## The mean nearest-neighbour distance of IrRuO4 (Cmmm) as a function of biaxial strain in the (010) plane: locating a target value

At what biaxial strain in the (010) plane does the mean nearest-neighbour distance of IrRuO4 (Cmmm) reach 1.9045 Å, to within 0.0010 Å? We answer this with LDA calculations in SIESTA 5.4.2. Since calculations could be done at -2.4, -1.6, -0.8 and 0 % only, the question must be answered among these values.

A first calculation at 0 % yields 1.9285 Å. The value so far is too high. Since stretching a crystal usually moves its atoms apart, the next setting to try is -1.6 %, which gives 1.9138 Å.

A linear estimate based on the last two results gives about -2.61 %. The closest setting available is -2.4 %, and there the result is 1.9044 Å. This is within the tolerance, so the search ends here.